In this part we want to find the biaxial strain in the (001) plane at which the volume per atom of Fe7Co (Im-3m) reaches 11.62 Å³, within 0.02 Å³. To answer this we ran calculations with r2SCAN in VASP. Only the settings -2, -1, 0, +1 and +2 % were possible for the runs.

The first run, at 0 %, gives 11.56 Å³. Our current value is too low. From physics we expect that stretching a crystal usually gives it more volume. Following that, we chose +1 %, and it gave 11.62 Å³. This is close enough to 11.62 Å³, and we are done after two runs.